This entry documents a search among 11 crystals that contain scandium for a transverse speed of sound of 2.9 km/s (tolerance 0.1 km/s), evaluating candidates individually with PET-OMAD-S in UPET 0.3.1.

Earlier calculations give the following values of mean nearest-neighbour distance for the candidates.

\begin{tabular}{lr}
\hline
candidate & mean nearest-neighbour distance (Å) \\
\hline
YSc3In2N6 (Amm2) & 2.2323 \\
YSc2Al3N6 (P3m1) & 2.1429 \\
ScInN2 (P-3m1) & 2.2713 \\
Sc3Ga2InN6 (C2/c) & 2.1637 \\
ScZrRu2 (P4/mmm) & 2.7652 \\
Y9ScIn2N12 (C2/m) & 2.3662 \\
YSc2In2N5 (Cmcm) & 2.2628 \\
ScBO3 (R-3c) & 1.5293 \\
ScCuTe2 (R-3m) & 2.8232 \\
Sc3AlInN5 (Cm) & 2.1580 \\
ScSe (NiAs type) & 2.7140 \\
\hline
\end{tabular}

For crystals that contain scandium, earlier results indicate that mean nearest-neighbour distance and transverse speed of sound mostly move in opposite directions. Candidates with a larger mean nearest-neighbour distance are therefore expected to have a lower transverse speed of sound. For ScInN2, the first crystal calculated, the transverse speed of sound is 4.2 km/s. As the result exceeds the target, the next candidate should have a larger mean nearest-neighbour distance. ScSe, with 2.7140 Å, yields 2.8 km/s. This value lies within the tolerance, which identifies the crystal sought. The search stops after two runs.